Which of the crystals of space group R-3m that contain silicon has the wanted mean nearest-neighbour distance

Goal: find among 14 crystals of space group R-3m that contain silicon one with a mean nearest-neighbour distance of 2.750 Å within 0.030 Å. Candidates are calculated one after another using SevenNet-l3i5 in SevenNet. Candidates and their known mean atomic mass:

```
candidate   mean atomic mass (u)
Mg3ZnSi4N8                 22.67
CoIrSi4                    60.58
CoNiSi2Ge2                 53.18
CoIrSi2Ge2                 75.43
TiNiSi4                    36.48
MgZn3Si4N8                 27.80
Ru5Si4Ge                   69.03
SiGe                       50.36
Mn2GaAg4Si                 79.90
V2SiC                      35.49
V2GaAg4Si                  78.90
Mn2ZnNi4Si                 54.76
ZrSiO4                     30.55
Fe6SiSn                    60.23
```

Known trend for crystals of space group R-3m that contain silicon: mean atomic mass and mean nearest-neighbour distance mostly rise together. The choice of candidates follows this.

Candidate 1 is CoNiSi2Ge2. The calculated mean nearest-neighbour distance is 2.360 Å.

Too low. So the next pick has a higher mean atomic mass. Mn2GaAg4Si, with 79.90 u, gives 2.737 Å.

The target was 2.750 Å. This crystal meets it. No further candidates are needed.